We want to find the thickness of a film with (100) faces at which GaCuO2 (Pna2_1) has a band gap of 0.450 eV, give or take 0.010 eV. To find it, we run BLYP calculations in SIESTA. The crystal structures had been relaxed beforehand with PBEsol. The available settings are limited to 5.3, 8, 10.7 and 13.3 Å.

Our first try is at 10.7 Å, which gives 0.278 eV. Too low so far. To see which way the value moves, we make a second run at 13.3 Å, which gives 0.235 eV. The last step went the wrong way, so we try 5.3 Å, on the other side. It gives 0.526 eV. The target lies between the results at 5.3 Å and 10.7 Å, so we try 8 Å, which lies between them. It gives 0.447 eV. That is within the tolerance, so the search ends here.